For PbSe (rock salt), I look for the biaxial strain in the (110) plane at which the volume per atom comes to 27.98 Å³, within 0.08 Å³, using LDA in the unnamed plane-wave code. The available runs cover -2.4, -1.2, 0, +1.2 and +2.4 %, with nothing in between.

I start at 0 % and get 27.55 Å³.

The value so far is too low. Since stretching a crystal usually gives it more volume, I move to +1.2 %, which gives 27.96 Å³.

This meets the target 27.98 Å³ within the tolerance, so no further runs are needed.